**Tuning the maximum zone-centre phonon frequency without LO shift of ZnCdSe2 (P6_3mc) by biaxial strain in the (0001) plane**

The aim was to find the biaxial strain in the (0001) plane at which the maximum zone-centre phonon frequency without LO shift of ZnCdSe2 (P6_3mc) came to 311.2 cm⁻¹, within 1.0 cm⁻¹. The runs used Stillinger-Weber in LAMMPS. Only a fixed set of settings was available for the simulations: -3, -1.5, 0, +1.5 and +3 %.

The search began at 0 %, which gave 317.7 cm⁻¹.

The first value was too high. Without knowing which way to move, we ran a second calculation at +1.5 %, which gave 311.9 cm⁻¹.

That was close enough to 311.2 cm⁻¹, and the search ended after two runs.